Target lattice parameter c of Os (hcp): search over share of Os replaced by Co

At which share of Os replaced by Co does the lattice parameter c of Os (hcp) reach 4.01 Å, within 0.01 Å? Calculations with PBEsol in GPAW answer this. No settings other than 0, 16.7, 66.7, 83.3 and 100 % are available for runs.

The first run, at 66.7 %, gives 4.09 Å.

Too high, with no direction known from one run. A second run at 100 % yields 3.98 Å.

A straight line through the last two runs reaches the target at about 91 %. The nearest available setting, 83.3 %, gives 4.01 Å.

The result is within the tolerance, and the search stops.